Setting the volume per atom of WMo (P2/m) by biaxial strain in the (001) plane

At which biaxial strain in the (001) plane does the volume per atom of WMo (P2/m) come to 15.53 Å³, within 0.03 Å³? Calculations with PET-OMAD-S in UPET answer this. Runs are available only at the following settings: 0, +1, +2 and +3 %.

Run 1 at +3 %: 16.03 Å³. Status: too high. Because stretching a crystal usually gives it more volume, the search moves to +2 %, which yields 15.86 Å³. A straight line through the last two runs reaches the target at about +0.1 %. The nearest available setting is 0 %, which gives 15.53 Å³. The target of 15.53 Å³ is met within tolerance, and the search stops here.